# A target bulk modulus among crystals of space group R3m that contain antimony

Among 15 crystals of space group R3m that contain antimony, find one with a bulk modulus of 45.37 GPa to within 2.00 GPa. Each candidate needs its own PET-OMat-S calculation in UPET. Below is the volume per atom for each candidate. These values come from earlier calculations.

| candidate | volume per atom (Å³) |
|---|---|
| Y2Ni2BiSb | 22.05 |
| AlIn6Sb5As2 | 33.58 |
| CdSnSbP | 31.28 |
| Al4SbAsP2 | 23.62 |
| AlGa6Sb7 | 30.05 |
| Al5SbAs3P | 24.21 |
| Ga3In2Sb5 | 32.68 |
| Y2Pt2BiSb | 24.82 |
| Al3GaSb3As | 28.44 |
| Ga5Sb2P3 | 24.39 |
| Y2Pd2BiSb | 24.71 |
| Ga4SbAsP2 | 23.77 |
| In2SbP | 31.36 |
| In2B2SbAsN2 | 16.47 |
| ZnAlSbSe | 27.10 |

We use a rule from earlier results for crystals of space group R3m that contain antimony. A larger volume per atom usually comes with a lower bulk modulus. This guides the choice.

The first candidate is ZnAlSbSe. Its bulk modulus comes out at 48.51 GPa.

Too high. The next candidate should have a larger volume per atom. We take Al3GaSb3As (28.44 Å³), which gives 51.25 GPa.

This goes the wrong way. Al3GaSb3As breaks the rule of thumb, which shows that the volume per atom alone does not decide. The search continues. A larger volume per atom should bring the value down. So we try AlGa6Sb7, at 30.05 Å³. The result is 46.21 GPa.

This is the crystal we were looking for.